Out of 11 films that contain potassium, the aim was to find one with an electron affinity of 2.399 eV, allowing 0.070 eV. Candidates were calculated one after another with PBEsol in VASP 6.6.1. The table below lists the band gap of each candidate, taken from earlier calculations.

| candidate | crystal structure | film | band gap (eV) |
|---|---|---|---|
| KAlTe2(101) | I4/mcm | 5.3 Å | 2.2 |
| KHgS(001) | C2/m | 14.2 Å | 1.1 |
| KInI2(010) | – | 12 Å, K at the surface | 1.3 |
| KNa2F3(001) | – | 8 Å, Na at the surface | 4.7 |
| K3Sb(110) | Fm-3m | 11.9 Å | 0.4 |
| KNa2H3S3(100) | – | 11 Å, K at the surface | 3.0 |
| K5Sr2As3(100) | I4/mmm | 10.8 Å | 0.2 |
| KHgSe(001) | C2/m | 7.2 Å | 0.9 |
| K4NaCl5(010) | Immm | 6.2 Å | 4.9 |
| KMnCuS2(100) | I-4m2 | 7.8 Å | 0.3 |
| KNaPtC2(11-20) | – | 10 Å, Na at the surface | 0.3 |

Among films that contain potassium, earlier results showed that the electron affinity was mostly smaller where the band gap was larger. The search followed this trend.

We began with K4NaCl5(010) and obtained 1.301 eV. The last value fell short of the target, so KAlTe2(101), with its smaller band gap of 2.2 eV, was calculated next, giving 2.312 eV. The value lay below the target, so the search moved to a smaller band gap. For KInI2(010), with 1.3 eV, the calculation gave 2.152 eV. For KInI2(010), the result went the wrong way despite the rule of thumb. Clearly band gap was not all that mattered, and the search continued. Since the value was below the target, the search moved to a smaller band gap with KHgSe(001), at 0.9 eV, which gave 2.414 eV. This crystal met the target within the tolerance, and the search ended after four runs.